## Tuning the gap between filled and empty levels of TiBr4 (C2/c): a search over share of Br replaced by S

The gap between filled and empty levels of TiBr4 (C2/c) is calculated at several values of share of Br replaced by S with PBE+D3(BJ) in VASP, until it reaches 0.365 eV to within 0.060 eV. The settings open to calculation are limited to 0, 4.17, 6.25 and 12.5 %.

At 12.5 %, the first calculation gives 0.097 eV. A value below the target from the first run, taken at an end of the range, leaves only one direction open. Next in that direction is 6.25 %, with a result of 0.376 eV. As this is within the tolerance around the target, the search ends. By interpolation, a value of exactly 0.365 eV corresponds to about 6.50 %.